Our task is to find the share of C replaced by P at which Zr3Ta4C7 (C2/m) has a lattice parameter c of 7.9165 Å, within 0.0100 Å. Calculations with PET-OMat-S, run in UPET 0.3.1, will answer it. The choice is restricted to 0, 4.76, 7.14 and 14.29 %, since these are the only settings at which a run can be made.

At 14.29 %, the starting point, the result is 8.1110 Å. An extreme setting was used first, and it produced a value above what we want. The search can only go one way from there. The next run, with 7.14 %, gives 7.9993 Å.

Drawing a straight line through the last two results, we expect the target at roughly 1.8 %. We run at 0 %, the closest available setting, and obtain 7.9186 Å. This is within the tolerance, and the search ends here after three runs.